Our goal here is a density of 4.83 g/cm³ for InAlSb2 (R3m), within 0.01 g/cm³. We vary the strain along [0001] under uniaxial stress and calculate each setting with PBE in CP2K 2026.2. We can only run calculations at -3, -2, -1 and 0 %, so those are the settings we have to work with.

Our first try is at -3 %, and it comes out at 4.88 g/cm³. Right now we are too high. Here the physics helps: stretching a crystal usually lowers its density. That points us to -2 %, which gives 4.85 g/cm³. We take a linear estimate through the last two runs: about -1.3 %. The nearest available setting, -1 %, gives 4.82 g/cm³. That is within the tolerance, so we stop here after three runs.